Finding the share of Sb replaced by P that gives YSb (rock salt) the lattice parameter b I want

To find the share of Sb replaced by P at which YSb (rock salt) has a lattice parameter b of 4.09 Å (within 0.02 Å), I ran a series of PBEsol calculations with Quantum ESPRESSO 7.5. Only 0, 33.3, 66.7 and 100 % are available as settings for the runs.

A first calculation at 33.3 % comes out at 4.15 Å. That is higher than wanted. To find out in which direction to move, a second run was done at 66.7 %, with the result 4.04 Å. The search ends without a match. Between 33.3 % and 66.7 %, two adjacent settings, the result passes through 4.09 Å, but neither falls within the tolerance. The nearer of the two is 66.7 %, giving 4.04 Å, and a linear estimate places the target near 52 %.